### Which of the crystals that contain oxygen has the wanted Debye temperature

I looked for a Debye temperature of 578.77 K, within 10.00 K, among 11 crystals that contain oxygen. Each candidate was calculated in turn, using PET-OMat-S in UPET 0.3.1. From earlier calculations, the candidates have the following volumes per atom.

| candidate | volume per atom (Å³) |
|---|---|
| Na2Cu2MoO6 (C2/m) | 12.68 |
| Hf2NbVO8 (Cmm2) | 12.20 |
| Sr2TaFeO6 (P4/mmm) | 13.04 |
| BeHg3O4 (I-42m) | 14.63 |
| Co3NiPd2O6 (C2/m) | 10.40 |
| VGeO4 (I4_1md) | 10.01 |
| Ca2MgCdO4 (P3m1) | 15.42 |
| CdO (rock salt) | 13.69 |
| ZnCdO2 (P4/mmm) | 12.15 |
| Y2TiMnO6 (P2_1/m) | 12.02 |
| Ni3SeO6 (R3) | 10.05 |

For crystals that contain oxygen, earlier results show a clear trend. A larger volume per atom usually means a lower Debye temperature. So I picked candidates with that in mind. The first candidate was Hf2NbVO8. Its Debye temperature came out at 494.06 K. The result was below the target. So I went to a smaller volume per atom and chose Co3NiPd2O6 (10.40 Å³). That gave 480.43 K. That didn't follow the rule. The result for Co3NiPd2O6 moved away from the target, so more than volume per atom matters here. I kept going. We are too low. A crystal with a smaller volume per atom should help. VGeO4 has 10.01 Å³ and gives 733.83 K. A linear estimate from the last two results points to a volume per atom near 10.25 Å³. The closest remaining candidate is Ni3SeO6 (10.05 Å³). The result was 577.59 K. That matches 578.77 K within the tolerance. This is the one. It took four runs.